For 13 films with (010) faces that contain silicon, the work function is computed candidate by candidate with PBE in VASP until one reaches 3.58 eV within 0.04 eV. For each candidate, the mean nearest-neighbour distance is available from earlier calculations and is given in the table below.

```
candidate        crystal structure                     film  mean nearest-neighbour distance (Å)
NiPtSiGe(010)               P2_1/m                    5.4 Å                                2.327
TiSi(010)                     Cmmm                    6.3 Å                                2.633
SrZn2Si2(010)                 Imm2                    8.9 Å                                2.635
NiIrSi2(010)                Pmc2_1                   17.9 Å                                2.334
TiPtSi2(010)                     –   9 Å, Si at the surface                                2.421
Ni2SiGe(010)                Pmn2_1                    5.3 Å                                2.355
TiPdSi2(010)                Pmc2_1                   14.4 Å                                2.451
TiTaSi4(010)                  Amm2                    5.3 Å                                2.496
Ti2NiPtSi4(010)                  –  13 Å, Ni at the surface                                2.457
W3MoSi8(010)                  Immm                   11.8 Å                                2.567
Ti2NiPtSi2(010)             Pmc2_1                   14.5 Å                                2.432
Si5SnC2(010)                    Cm                    7.1 Å                                2.013
PtIrSi2(010)                Pmc2_1                    6.1 Å                                2.336
```

The selection is guided by earlier results for films with (010) faces that contain silicon: in these, the work function mostly falls as the mean nearest-neighbour distance rises.

The first candidate, Si5SnC2(010), gives a work function of 4.68 eV.

The next candidate, TiPtSi2(010), has a larger mean nearest-neighbour distance of 2.421 Å, chosen because the last result was too high. Its result is 4.76 eV.

The value for TiPtSi2(010) does not follow the expected dependence on mean nearest-neighbour distance. The search proceeds with the remaining candidates. The next candidate, TiSi(010), has a larger mean nearest-neighbour distance of 2.633 Å, chosen because the last result was too high. Its result is 3.56 eV.

The target of 3.58 eV is met by TiSi(010), with 3.56 eV, after three runs in total.